Among 8 crystals that contain tungsten, we look for a crystal whose effective hole mass equals 2.307 mₑ within 0.040 mₑ. Each candidate is calculated in turn with PBEsol in VASP 6.6.1. Before these calculations, the crystal structures are relaxed with PBE. Earlier calculations provide the band gap for every candidate, as the following table shows.

```
candidate         band gap (eV)
Li2TiWO6 (R3)             2.860
SrCaWMoO8 (I-4)           3.669
SrCaW2O8 (I-4)            4.202
Na4WMoO8 (F-43m)          4.449
K2WO4 (spinel)            4.686
Li2WSnO6 (R3)             2.533
Li2ZrWO6 (R3)             3.025
Rb2WO4 (spinel)           4.291
```

Earlier results for crystals that contain tungsten show that those with a larger band gap mostly have a larger effective hole mass, and this trend guides the choice among the candidates. We start with Na4WMoO8, whose effective hole mass comes out at 4.629 mₑ. Being above the target, this points to a crystal with a smaller band gap, and Li2WSnO6, at 2.533 eV, yields 2.323 mₑ. With this result, the search finds the crystal that matches the target of 2.307 mₑ.